Suppose we want the volume per atom of V3Sn (P6_3/mmc) to be 14.6 Å³, within 0.1 Å³. At which pressure does this happen? We find out through calculations with PBEsol, run in Quantum ESPRESSO. Only 0, 2, 4 and 8 GPa are available as settings for the runs, and any answer must be chosen from among them.

A first run at 0 GPa gives us 15.0 Å³. Since the result so far is too high and since pressure lowers the volume per atom, the sensible next step is 2 GPa. Running it gives 14.8 Å³.

The last two runs define a straight line that crosses the target at around 4.0 GPa. At 4 GPa, the closest setting to that, the result is 14.6 Å³. This is close enough to 14.6 Å³ to count as a match, so no further runs are needed. In total we made three runs.